# Progress on finding the thickness of a film with (11-20) faces that gives AlGa3As3P (R3m) the wanted ionisation energy

At what thickness of a film with (11-20) faces does the ionisation energy of AlGa3As3P (R3m) come to 5.16 eV, within 0.01 eV? To answer this, we ran calculations with PBEsol in Quantum ESPRESSO at a sequence of settings. Only the settings 4, 6, 7.9 and 9.9 Å were available for runs, and no values between them have been computed.

Our starting point was 4 Å, where the calculation gave 5.42 eV. Since the first result was too high and had come from a setting at the edge of the range, every remaining candidate lay on a single side of it. The search moved to 7.9 Å, and this run gave 5.16 eV. The result matches the target of 5.16 eV within the tolerance, and with two runs made the search was finished.